# Finding the biaxial strain in the (111) plane that gives Si (diamond) the wanted strain normal to the plane

To find out at which biaxial strain in the (111) plane the strain normal to the plane of Si (diamond) equals −0.765 % within 0.080 %, a series of PBE runs was made in VASP. We only have calculations at -2, -1, +1 and +2 %, so those are the settings to choose from.

A first calculation at +1 % comes out at −0.403 %.

So far the result is too high. We know that a crystal that is stretched in a plane usually gets thinner across it, so the search moves to +2 %. That run gives −0.781 %.

This is close enough to the target of −0.765 %, and the search ends after two runs.

For exactly −0.765 %, interpolation between the runs suggests about +1.96 %.